## Finding a target minimum direct gap among crystals of three elements

I looked for a crystal with a minimum direct gap of 1.960 eV, within 0.060 eV, among 10 crystals of three elements, working through them one at a time with r2SCAN in GPAW. The crystal structures themselves had been relaxed beforehand with PBE+D3(BJ). The table below lists the mean atomic mass of each candidate, which was already known.

| candidate | structure | mean atomic mass (u) |
|---|---|---|
| GaIn3Se4 | P3m1 | 91.3 |
| HfSnS4 | P-3m1 | 70.9 |
| WTeSe | P-3m1 | 130.1 |
| ZnSnO2 | P4mm | 54.0 |
| GaSBr | Pmmn | 60.6 |
| TaBiCl8 | P2 | 67.4 |
| Mg2PI | R3m | 51.6 |
| ZnCdCl4 | C2/m | 53.3 |
| WMoS4 | P-6m2 | 68.0 |
| Sn3Se5S | P3m1 | 87.0 |

Earlier results for crystals of three elements show that those with a higher mean atomic mass mostly have a smaller minimum direct gap, and I used this to guide the choice. The first candidate was WTeSe, with a minimum direct gap of 1.479 eV. The value fell short, so I went on to Sn3Se5S, whose mean atomic mass of 87.0 u is lower. It came out at 1.093 eV. Sn3Se5S did not behave as the rule of thumb suggested and moved the result away from the target. Evidently the mean atomic mass is not the whole story, and I kept going. To bring the value up, the next candidate needed a lower mean atomic mass, so I took TaBiCl8 (67.4 u), which gave 2.566 eV. From a straight line through the last two results I estimated a mean atomic mass of about 75.5 u, and HfSnS4, at 70.9 u, was the closest one still untried. Its result was 1.963 eV. This time the result was 1.963 eV for HfSnS4, close enough to 1.960 eV, and four runs had been enough.